Problem: at which strain along [1-100] under uniaxial stress does the transverse strain of BaTiO3 (P6_3/mmc) reach -0.3 %, within 0.1 %? Calculations with r2SCAN in the unnamed code answer this. The set of settings for which results can be obtained is limited to -2, -1, +1 and +2 %.

First run: -2 %, result 0.5 %. The last result is too high, and a crystal that is stretched in one direction usually shrinks across it. Accordingly, -1 % is tried next. It yields 0.2 %. From the last two runs, a straight line puts the target near +0.7 %. Taking the closest setting, +1 %, gives -0.2 %. The result lies within the tolerance, and the search stops here, after three runs.